The degree of spin polarisation near the Fermi level of crystals of space group R32: a search for a given value

Among 8 crystals of space group R32, a crystal with a degree of spin polarisation near the Fermi level of 58 %, within 2 %, was sought. Candidates were calculated one after another with PBE in the unnamed plane-wave code. The table below lists the volume per atom of the candidates, as obtained in earlier calculations.

```
candidate  volume per atom (Å³)
LaTiAl2O6                  10.5
BaHfTi2O6                  12.5
Zr3Mn3Bi2                  19.9
HfTi2PbO6                  12.1
VInO3                      11.7
TiAl2BiO6                  10.4
SrHfTi2O6                  11.9
SrZrTi2O6                  11.9
```

Among crystals of space group R32, earlier results had shown that a larger volume per atom was mostly accompanied by a lower degree of spin polarisation near the Fermi level. I used this to choose the next candidate.

The first candidate was TiAl2BiO6, whose degree of spin polarisation near the Fermi level came out as 100 %.

As the result lay above the target, BaHfTi2O6 was taken next for its larger volume per atom of 12.5 Å³, and it gave 59 %.

The search therefore ended with this crystal, which came within the tolerance of the target.